**Al2AsN (Cm): finding the right biaxial strain in the (010) plane for a target density**

Looking for the biaxial strain in the (010) plane that puts the density of Al2AsN (Cm) at 3.82 g/cm³ to within 0.01 g/cm³, using r2SCAN calculations in VASP. The available settings are limited to -1, -0.5, 0, +0.5 and +1 %, and the answer must be sought among these.

We started at 0 % and got 3.80 g/cm³. The value so far is too low. Since stretching a crystal usually lowers its density, the next run uses -1 %, which gives 3.85 g/cm³. Going by a linear estimate, about -0.40 %. The nearest setting is -0.5 %, giving 3.82 g/cm³. That is within the tolerance, so the search stops here after three runs.